Which of 11 crystals of space group R3 that contain germanium has a maximum zone-centre phonon frequency without LO shift of 404.59 cm⁻¹, within 10.00 cm⁻¹? The maximum zone-centre phonon frequency without LO shift is calculated with MACE-MPA-0 in MACE, one candidate at a time.

Earlier calculations supply the following values of mean nearest-neighbour distance:

```
candidate  mean nearest-neighbour distance (Å)
HfZn2GeO6                                 1.96
InCuGe2O6                                 1.95
MgGeSn2O6                                 2.11
Si3Ge3N8                                  1.78
Cu2SiGeO6                                 1.86
Zn2GePbO6                                 1.98
Co4Si3Ge                                  2.33
InCo4Ge3                                  2.41
Mg2NbGeO6                                 1.97
VCo3Si3Ge                                 2.34
ZnGeBi2O6                                 2.03
```

Among crystals of space group R3 that contain germanium, a larger mean nearest-neighbour distance mostly goes with lower values of maximum zone-centre phonon frequency without LO shift, according to earlier results. The search uses this.

Calculated first, Mg2NbGeO6 gives 618.85 cm⁻¹. This is above the target. A candidate with a larger mean nearest-neighbour distance should help, and VCo3Si3Ge has one, at 2.34 Å. Its result is 397.04 cm⁻¹. The search therefore ends here with the crystal sought.